**Screening crystals that contain cobalt by bulk modulus**

The task: find one of 14 crystals that contain cobalt whose bulk modulus is 128 GPa, within 7 GPa. We calculate candidates one by one with SevenNet-l3i5 in SevenNet 0.13.0.

Earlier work gives us the volume per atom for all candidates. The table collects them.

| candidate | structure | volume per atom (Å³) |
|---|---|---|
| CdCoSb4 | P2_1/c | 24.43 |
| La2CoO4 | I4/mmm | 13.89 |
| CoNiB | Ima2 | 8.68 |
| CoNiRuGe6 | P3m1 | 15.69 |
| Mn3Co2Ni | P4/mmm | 12.11 |
| NdFeCoGe2 | I-4m2 | 16.77 |
| Al7Co3Ni2Pt2 | P2/m | 12.65 |
| Co2NiPd3Si3 | Pm | 12.87 |
| CoNiPt2 | P2/m | 13.56 |
| MnAlCoNi | P4mm | 11.66 |
| FeCo4Ni3 | P-6m2 | 10.88 |
| CoPt2W2Si4 | P3m1 | 15.87 |
| ZnCoRuSi | F-43m | 12.33 |
| Al4CoNiPd2 | I4mm | 13.27 |

The choice follows a trend from earlier results for crystals that contain cobalt: a larger volume per atom mostly comes with a lower bulk modulus. The first candidate is FeCo4Ni3. Its bulk modulus comes out as 188 GPa. Above the target. Next comes CoNiRuGe6, with a larger volume per atom of 15.69 Å³. It gives 120 GPa. Too low. La2CoO4 has a smaller volume per atom, 13.89 Å³. Its result is 123 GPa. This crystal meets the target. No further calculation is needed.